The search covers 12 crystals of space group Cc and looks for a Debye temperature of 172.7 K ± 10.0 K. Each candidate gets its own PET-OMAD-S calculation in UPET. The table gives the known mean atomic mass of each candidate.

```
candidate    mean atomic mass (u)
GaIn2AsP2                   72.71
ZnWSe4                      94.18
HfSiGeN4                    47.89
Cu2HgPbSeS3                 88.75
Sr2Hf2Pb2As                145.93
Al3As2P                     43.63
Ag2HgSnTe3S                118.74
Al2S3                       30.03
Zn2P3C2N                    32.71
Sr2Hf2Pb2Bi                165.09
GaCuTeSe                    84.96
SiGeSnN4                    39.35
```

Among crystals of space group Cc, earlier results show that a higher mean atomic mass mostly goes with a lower Debye temperature. This guides the choice. For Al3As2P, the first candidate, the calculation gives 399.6 K. The result exceeds the target. We move to a higher mean atomic mass and pick Ag2HgSnTe3S (118.74 u), which gives 149.3 K. Since the value is too low, we choose ZnWSe4, whose mean atomic mass is lower at 94.18 u. Its result is 174.2 K. The value falls within the tolerance, which makes this the crystal the search looks for.